# Picking one of the crystals that contain caesium by its band gap

Which of 15 crystals that contain caesium has a band gap of 4.040 eV, within 0.100 eV? We calculate the band gap with LDA in ABINIT 10.8.3, one candidate at a time. The structures used here come from an earlier relaxation with PBE. Each candidate comes with a known mean atomic mass, listed here:

\begin{tabular}{lrr}
\hline
candidate & structure & mean atomic mass (u) \\
\hline
CsLiI2 & P-3m1 & 98.4 \\
CsPbF3 & cubic perovskite & 79.4 \\
Cs2HfI6 & Fm-3m & 134.0 \\
Cs2ScInF6 & Fm-3m & 54.0 \\
CsNaI2 & P-3m1 & 102.4 \\
CsPbBr2Cl & P4/mmm & 107.1 \\
CsRbMg2Cl6 & P-6m2 & 48.0 \\
CsMgCl3 & P6\_3/mmc & 52.7 \\
Cs2SnPbBr6 & P4/mmm & 107.1 \\
Cs2Li2SiO4 & P-1 & 41.3 \\
CsClO3 & R3m & 43.3 \\
CsRbScInF6 & F-43m & 49.2 \\
CsKI2 & P-3m1 & 106.5 \\
Cs2TeI6 & Fm-3m & 128.3 \\
CsPbF3 & Amm2 & 79.4 \\
\hline
\end{tabular}

To choose, we use what earlier results show for crystals that contain caesium. Those with a higher mean atomic mass mostly have a smaller band gap.

First up is CsPbBr2Cl, with a band gap of 1.654 eV. That is too low. So next we pick a crystal with a lower mean atomic mass: CsRbMg2Cl6, at 48.0 u. It gives 4.551 eV. A straight line through the last two results puts the target at a mean atomic mass of about 58.4 u. Of the crystals left, Cs2ScInF6 comes nearest, at 54.0 u. It gives 4.074 eV. So the search ends here, after three runs. This is the crystal we wanted.